Which share of Se replaced by S puts the lattice parameter a of Ga2AgAsSe2 (I-4m2) at 5.47 Å, allowing 0.01 Å either way? Runs with PBEsol in VASP 6.6.1 provide the answer. The calculations could be run only at 0, 25, 50, 75 and 100 %.

The first run, at 50 %, gives 5.54 Å. Too high, then. One point alone does not reveal the direction, so the next run is at 25 %. It returns 5.59 Å. A straight line through the last two runs reaches the target at about 85 %. The nearest available setting is 75 %, which gives 5.51 Å. A linear estimate from the last two runs puts the target near 100 %. We run at 100 %, the nearest setting. The result is 5.47 Å. This meets the target closely enough, and the search ends.

For reference, the following table collects each run from the text in its original order.

```
share replaced (%)  a (Å)
50                   5.54
25                   5.59
75                   5.51
100                  5.47
```